This search looks for the thickness of a film with (010) faces at which Ga (Cmce) has a work function of 4.59 eV, within 0.02 eV. Each run uses PBE+rVV10L in VASP. Before these calculations, all structures had been relaxed with PBE. Runs are available only at 3.9, 7.7, 11.6 and 15.5 Å.

At 11.6 Å, the first run gives 4.44 eV. This lies below the target. A single run cannot show the trend, so the next run is at 3.9 Å. The result is 4.09 eV.

The direction was wrong. At 15.5 Å, on the other side, the result is 4.58 eV. The search finished after three runs. The last result is within the tolerance.